We have 11 crystals that contain titanium to choose from. We want one with a maximum atomic spin moment of 1.744 μB, give or take 0.070 μB. Each candidate is calculated in turn with LDA in GPAW. The structures used here come from an earlier relaxation with r2SCAN.

We already know the density of states near the Fermi level of each candidate from earlier calculations:

| candidate | DOS within 0.2 eV of the Fermi level (states/eV per atom) |
|---|---|
| TiAlCu2 (P4/mmm) | 0.827 |
| TiTaO4 (I-4m2) | 0.743 |
| Ti4CrN5 (I4/m) | 0.538 |
| HfTiF6 (Fm-3m) | 0.703 |
| Cs2TiPCl (P-6m2) | 0.607 |
| TiAlAg2 (P4/mmm) | 0.952 |
| TiNbO4 (I-4m2) | 0.743 |
| HfTiCl6 (Fm-3m) | 0.657 |
| TiMn2Ga5 (I4/mmm) | 0.433 |
| HfTiBr6 (Fm-3m) | 0.668 |
| TiAl3Co3W (R-3m) | 0.802 |

Earlier results for crystals that contain titanium show that those with a higher density of states near the Fermi level mostly have a smaller maximum atomic spin moment. We use this to guide the choice.

1. First candidate: TiAlAg2. Its maximum atomic spin moment is 0.000 μB.
2. We are below the target. So we look for a lower density of states near the Fermi level. Cs2TiPCl, at 0.607 states/eV per atom, gives 1.040 μB.
3. The result is too low. We move to a lower density of states near the Fermi level and take TiMn2Ga5 (0.433 states/eV per atom). It gives 2.362 μB.
4. From the last two results, a straight line points to a density of states near the Fermi level of roughly 0.514 states/eV per atom. We take Ti4CrN5, with 0.538 states/eV per atom, as the closest. It gives 1.718 μB.

So the search ends here, after four runs. This is the crystal we wanted.